16 crystals that contain phosphorus are candidates. Target shear modulus: 12.4 GPa, within 3.0 GPa. Each is calculated in turn with SevenNet-l3i5 in SevenNet.

Mean nearest-neighbour distance for each candidate, from earlier calculations:

```
candidate           mean nearest-neighbour distance (Å)
Al4SbP3 (Amm2)                                    2.419
Al3Ga2InP6 (Cm)                                   2.390
Ta2NbP3 (P-62m)                                   2.539
Al8Sb3AsP4 (R3m)                                  2.455
In3AgP2Te2 (P-4m2)                                2.682
MgZnPI (Pm)                                       2.487
Zn3Sn2PbP6 (P-4m2)                                2.451
ZrZnP (P-62m)                                     2.611
Ga4In2Sb3As2P (Pm)                                2.557
ZrNiP (P-62m)                                     2.468
InP (R-3m)                                        2.421
In4PClO4 (C2/m)                                   2.268
SrSbP (P4/nmm)                                    2.675
Al6GaBP8 (F-43m)                                  2.240
Al3InAs3P (Amm2)                                  2.460
B4BiP3 (Amm2)                                     2.028
```

Among crystals that contain phosphorus, a larger mean nearest-neighbour distance has mostly gone with a lower shear modulus in earlier results. The choice follows this.

Beginning with Al4SbP3, the result is 33.7 GPa. To bring the result down, Ga4In2Sb3As2P was tried, having a larger mean nearest-neighbour distance of 2.557 Å. It gives 21.8 GPa. The last two results, joined by a straight line, reach the target at a mean nearest-neighbour distance of approximately 2.666 Å. The next candidate is therefore SrSbP (2.675 Å), giving 11.7 GPa. It is within tolerance, so this is the crystal sought.